**Which share of F replaced by H gives LiF (rock salt) the wanted band gap**

To find the share of F replaced by H at which LiF (rock salt) has a band gap of 11.2 eV (within 0.4 eV), I ran HSEsol calculations in VASP 6.6.1. These runs start from structures that had already been relaxed with PBEsol. The set of possible settings is fixed: 0, 33.3, 50, 83.3 and 100 %.

Starting at 83.3 %, the result is 4.8 eV. Too low, and one result says nothing about the direction. The next run, at 33.3 %, gives 7.6 eV. That moved toward the target without reaching it, so the next run is at 0 %. It gives 11.4 eV. That meets the target within the tolerance, and the search ends there.